Screening of crystals that contain chlorine by density

This section describes a search among 10 crystals that contain chlorine for a density of 4.26 g/cm³, with a tolerance of 0.04 g/cm³. Calculations are performed with rev-vdW-DF2 in CP2K, one candidate at a time. For all candidates, the mean atomic mass is available in advance, as listed below.

| candidate | structure | mean atomic mass (u) |
|---|---|---|
| Cs2Sn2Br5Cl | Pmc2_1 | 94 |
| ZrHfCl8 | P-1 | 55 |
| Cs4Sn4BrCl11 | Pm | 74 |
| CsSrBrCl2 | P4mm | 74 |
| CsAgCl2 | P4/nmm | 78 |
| SrClF | P4/nmm | 47 |
| LiCl | zinc blende | 21 |
| TiClO | Pmmn | 33 |
| SrCaAsCl | Pmmm | 60 |
| SrCaBrCl3 | R3m | 52 |

Candidates are selected using a trend found in earlier results for crystals that contain chlorine: those with a higher mean atomic mass mostly have a higher density.

The search starts with SrCaAsCl, which gives 3.45 g/cm³. This result is below the target, so a crystal with a higher mean atomic mass is taken next: CsAgCl2, whose mean atomic mass is 78 u. It gives 4.13 g/cm³. A higher mean atomic mass is sought in the next candidate because the last result lies below the target. This leads to Cs2Sn2Br5Cl, with 94 u, which gives 4.26 g/cm³. With this result inside the tolerance, the crystal is identified as the one sought, after three runs.